Calculations with PET-OMAD-S, run in UPET, are used to find the share of Sb replaced by P that brings the density of GaSb (zinc blende) to 5.310 g/cm³, allowing 0.070 g/cm³ either way. Only certain settings are open to the calculations here, namely 0, 25, 50, 75 and 100 %.

At 100 %, the starting point, the result is 4.158 g/cm³. The search began at an extreme setting, and the result came out too low. That leaves settings on one side only. Trying 75 % next gives 4.655 g/cm³. A straight line through the last two runs reaches the target at about 42 %. The nearest available setting is 50 %, which gives 5.052 g/cm³. A linear estimate from the last two runs points to roughly 34 %, so the next run is at 25 %, the nearest available, giving 5.356 g/cm³. The result is within the tolerance, so the search finishes after four runs.